Which of 11 crystals of space group R-3m has a shear modulus of 199.3 GPa, to within 7.0 GPa? To answer this, candidates are calculated one after another with PET-OMAD-S, using UPET. For each candidate, the formation energy has been determined in earlier calculations. These values are as follows.

| candidate | formation energy (eV/atom) |
|---|---|
| NaAg4Sb2 | −0.081 |
| Y2MgB6 | −0.437 |
| Si2B13 | 0.257 |
| Al2SbP | −0.171 |
| CuSbS2 | −0.167 |
| Zn5Ga3 | 0.038 |
| TaNb4C5 | −0.641 |
| Ti2NbB6 | −1.029 |
| ZrNb2B6 | −0.895 |
| Ta2MoB6 | −0.589 |
| ZnSnTe2 | −0.234 |

The choice among the candidates draws on earlier results for crystals of space group R-3m, in which those with a higher formation energy mostly have a lower shear modulus. The first candidate is Ti2NbB6, whose shear modulus comes out as 229.0 GPa. The last result is too high, so a crystal with a higher formation energy was taken next: ZrNb2B6, with a formation energy of −0.895 eV/atom. It gave 195.4 GPa. As this agrees with the target of 199.3 GPa, the crystal in question is the one sought, found after two runs.